This part records a search among 11 crystals that contain aluminium for a band gap of 4.2 eV, within 0.1 eV. Each candidate was calculated on its own with PBE0 in VASP 6.6.1. The structures used here had already been relaxed with PBEsol. The mean atomic mass of each candidate was already known. I list it below.

| candidate | mean atomic mass (u) |
|---|---|
| TaAlO4 (P-4m2) | 45.32 |
| GaAlAs2 (P-4m2) | 61.64 |
| ScAlN2 (P-4m2) | 24.99 |
| AlGaCu2O4 (P312) | 35.97 |
| Sc2AlBiO6 (P-6m2) | 42.19 |
| ScAlN2 (R3m) | 24.99 |
| InAlSb2 (R3m) | 96.33 |
| Y2AlInN4 (P3m1) | 46.96 |
| AlCuO2 (P6_3/mmc) | 30.63 |
| AlGa3In2P6 (P3m1) | 54.30 |
| Al2GaIn2As3P2 (Pm) | 64.00 |

For crystals that contain aluminium, the earlier data suggest a pattern: the mean atomic mass and the band gap mostly move in opposite directions. So when I needed a smaller band gap, I looked at candidates with a higher mean atomic mass.

For the first candidate, Al2GaIn2As3P2, I obtained 2.4 eV. The value lies below the target, so I went on to AlCuO2, whose mean atomic mass is lower (30.63 u). It gave 4.2 eV. The value is close enough to 4.2 eV, so this crystal is the one I wanted, found after two runs.